The question is at which biaxial strain in the (001) plane the density of Ga4SbAs3 (Cm) reaches 5.11 g/cm³, within 0.01 g/cm³. Calculations with GFN1-xTB in tblite answer it. Runs are available only at the following settings: 0, +0.5, +1 and +1.5 %.

The search starts at 0 %. The value there is 5.14 g/cm³.

The value so far is too high. It is known that stretching a crystal usually lowers its density. The next setting is chosen on the side this points to. That setting is +0.5 %. It gives 5.11 g/cm³.

This value counts as a match for the target of 5.11 g/cm³. The search ends here.